At which strain along [1-100] under uniaxial stress does the volume per atom of Ti3Co3Si2Ge (P-62m) reach 13.321 Å³, within 0.006 Å³? Calculations with MACE-MPA-0 in MACE answer this. Only the settings -1, 0, +1 and +2 % are available for calculation.

At 0 %, the calculation returns 13.279 Å³. The value so far is too low. Since stretching a crystal usually gives it more volume, the next run moves to +2 %, which gives 13.362 Å³. Drawing a straight line through the two latest points puts the target near +1.0 %. At +1 %, the nearest setting we can use, the value is 13.320 Å³. This one is within the tolerance, and the search finishes.